Finding the strain along [100] under uniaxial stress that gives Cd4TeSe2S (Pmm2) a set band gap

We want the strain along [100] under uniaxial stress at which the band gap of Cd4TeSe2S (Pmm2) reaches 0.95 eV, within 0.01 eV. r2SCAN calculations in VASP 6.6.1 answer this. Only a fixed set of settings is available: -3, -1.5, 0, +1.5 and +3 %.

The first run, at 0 %, gives 0.83 eV.

The value is too low. One run does not show which way to go, so we try -3 %. It gives 0.65 eV.

The linear estimate from the last two runs is about +2.0 %. The nearest setting we can use is +1.5 %. The result is 0.89 eV.

Fit a straight line to the last two points. It predicts the target at about +2.6 %. At +3 %, the nearest setting, we obtain 0.95 eV.

This lies within the tolerance of the target, so the search ends.